### Which biaxial strain in the (110) plane gives the target minimum direct gap for CsTlF3 (Fm-3m)

I wanted to find the biaxial strain in the (110) plane at which CsTlF3 (Fm-3m) had a minimum direct gap of 2.77 eV, to within 0.01 eV, and ran PBE calculations in GPAW 26.7.0 to find it. I was limited to runs at -1.6, -0.8, 0, +0.8 and +1.6 %, so no intermediate settings were tried.

My first run was at 0 %. It gave 2.72 eV.

The value was below the target, but a single run gave no direction, so I tried +1.6 % as well. That gave 2.77 eV.

That was within the tolerance of the target, so the search stopped there.